At which biaxial strain in the (0001) plane does the electronic permittivity of BaTiO3 (R3m) reach 5.613, within 0.030? Calculations with PBEsol in VASP answer this. The choice of setting is restricted to 0, +1.5, +3 and +4.5 %.

The search begins at 0 %, giving 5.981. Since the first run, at an extreme setting, came out too high, only the settings on one side remain. Setting +1.5 % follows and gives 5.802. A straight line through the last two runs reaches the target at about +3.1 %. The nearest available setting, +3 %, gives 5.606. This meets the target within the tolerance, and no further runs are needed.